# Searching among crystals of space group C2/m for a target maximum zone-centre phonon frequency without LO shift

To find which of 9 crystals of space group C2/m reaches a maximum zone-centre phonon frequency without LO shift of 396.59 cm⁻¹ within 20.00 cm⁻¹, the candidates are calculated one by one with PET-OMat-S in UPET.

For each candidate, the mean nearest-neighbour distance is already known from earlier calculations and is given in the following table.

```
candidate	mean nearest-neighbour distance (Å)
MnFe6	2.4453
TaNb4C5	2.2298
NiCu4	2.5164
Ta2W2Mo3	2.7542
LuYSc8Ga2N12	2.2383
Al3Cu3Ru4	2.5281
NiCu6	2.5212
Na6LiAgS4	2.5715
Cu5Au2	2.5816
```

Within crystals of space group C2/m, earlier results show that the maximum zone-centre phonon frequency without LO shift is mostly lower where the mean nearest-neighbour distance is larger. This tendency guides the selection. For LuYSc8Ga2N12, the first candidate, the maximum zone-centre phonon frequency without LO shift comes out as 680.72 cm⁻¹. Next comes NiCu4, chosen for its larger mean nearest-neighbour distance of 2.5164 Å because the last result was too high, and it yields 254.21 cm⁻¹. According to a linear estimate from the last two results, the target lies at a mean nearest-neighbour distance of about 2.4236 Å. Among those left, MnFe6 is nearest (2.4453 Å) and gives 304.96 cm⁻¹. After three runs, the search ends without a match. Going by the results so far and the rule that guided the search, the wanted crystal should have a mean nearest-neighbour distance between 2.2383 Å and 2.4453 Å, yet none of the untried candidates falls in that range. The closest result was that of MnFe6, with 304.96 cm⁻¹.